The question is which of 15 crystals that contain phosphorus has a density of 3.1 g/cm³, within 0.2 g/cm³. The density is calculated with PBE+D3(BJ) in Quantum ESPRESSO, one candidate at a time. The mean atomic mass of each candidate is already known and listed below.

```
candidate,mean atomic mass (u)
AuBiPF (P3m1),113.98
In2AsP (P-4m2),83.88
B4PN3 (Imm2),14.53
Bi4P3Cl3 (C2/m),103.52
AlIn2As2P (I-4m2),72.91
AlBSbP (R3m),47.63
P2Se3 (R-3m),59.77
InP (P4/nmm),72.90
AlBP2 (P3m1),24.93
Zn3Pb2P2O2 (I4/mmm),78.28
AuSbPF (P3m1),92.18
Be2PI (R3m),43.97
AlB2PN2 (Cm),17.93
CdPTe3 (C2/m),105.24
AuAsPF (P3m1),80.47
```

Among crystals that contain phosphorus, a higher mean atomic mass mostly goes with a higher density, according to earlier results. The search uses this trend to pick the next candidate. Calculation starts with Zn3Pb2P2O2, whose density comes out at 7.9 g/cm³. The value is too high, which points to a lower mean atomic mass. The next candidate, B4PN3 at 14.53 u, gives 2.3 g/cm³. The last two results, taken along a straight line, suggest a mean atomic mass of roughly 23.64 u. Among the candidates left, AlBP2 with 24.93 u is the closest match and gives 3.0 g/cm³. This is the crystal that matches 3.1 g/cm³, found after three runs.